Screening selenium-doped crystals by change in volume per atom

Sought is a crystal among 12 selenium-doped crystals whose change in volume per atom lies within 0.20 % of 1.00 %. Calculations use PBEsol in the unnamed plane-wave code, one candidate after another.

From earlier calculations, the candidates have the distances to the site's neighbours shown in the table.

| candidate | crystal structure | defect | mean distance to neighbours (Å) |
|---|---|---|---|
| Pt3Te4 | R-3m | Se-doped, cell of 28 atoms | 2.57 |
| ZnO | zinc blende | Se-doped, cell of 32 atoms | 2.34 |
| Ga3In4AsP6 | Cm | Se-doped, cell of 28 atoms | 2.64 |
| Cs3Rb3IBr2Cl3 | Cmm2 | Se-doped, cell of 36 atoms | 3.84 |
| Th2BrN2Cl | P2_1/m | Se-doped, cell of 24 atoms | 3.50 |
| MgZn3O4 | P3m1 | Se-doped, cell of 32 atoms | 2.34 |
| MgV2O6 | C2/m | Se-doped, cell of 54 atoms | 2.61 |
| GeN2 | Pa-3 | Se-doped, cell of 24 atoms | 1.78 |
| Sr3Ti2O7 | I4/mmm | Se-doped, cell of 48 atoms | 2.40 |
| Zn3P2 | P4_2/nmc | Se-doped, cell of 40 atoms | 2.46 |
| ZnS | R3m | Se-doped, cell of 30 atoms | 2.62 |
| Ir3S8 | R-3 | Se-doped, cell of 33 atoms | 2.41 |

For selenium-doped crystals, earlier results suggest that a larger distance to the site's neighbours mostly comes with a smaller change in volume per atom. The candidates are picked with this in mind. Candidate one, Se-doped Pt3Te4, has a change in volume per atom of -0.81 %. Too low. Next is Se-doped ZnO, chosen for its smaller distance to the site's neighbours of 2.34 Å, and it gives 4.04 %. The straight line through the last two points meets the target at a distance to the site's neighbours near 2.48 Å. The candidate closest to this is Se-doped Zn3P2 (2.46 Å): 1.01 %. Here the crystal meets the target of 1.00 %, and no further candidates need checking.